My aim in this section is to find the pressure at which W3MoO12 (I4mm) attains a lattice parameter a of 7.4091 Å, to within 0.0060 Å. The calculations were done with PBEsol, using VASP. The available data are limited to the settings 0, 3, 6, 9 and 12 GPa.

The first run, at 0 GPa, gives 7.5244 Å.

The value so far is too high. Since pressure usually shortens the lattice parameters, I move to 6 GPa, which gives 7.4669 Å.

The straight line through the previous two results meets the target near 12.0 GPa. I chose 12 GPa as the closest setting and obtained 7.4091 Å.

This meets the target of 7.4091 Å within the tolerance, which concludes the search.

The following table gathers the runs described above in the order in which they were made.

| pressure (GPa) | a (Å) |
|---|---|
| 0 | 7.5244 |
| 6 | 7.4669 |
| 12 | 7.4091 |